### Finding the pressure at which Ni3Pd (Fm-3m) reaches a target volume per atom

Which pressure gives Ni3Pd (Fm-3m) a volume per atom of 11.433 Å³, allowing 0.020 Å³? The answer comes from calculations with r2SCAN, run in the unnamed plane-wave code. Runs can only be done at 0, 2.5, 5 and 7.5 GPa. Nothing in between is available.

The first run, at 0 GPa, gives 11.841 Å³. So far the result is too high. It is known that pressure lowers the volume per atom. This points to 5 GPa as the next setting, and it gives 11.562 Å³.

A straight line through the last two runs reaches the target at about 7.3 GPa. The nearest available setting is 7.5 GPa, which gives 11.437 Å³. This meets the tolerance, which ends the search after three runs.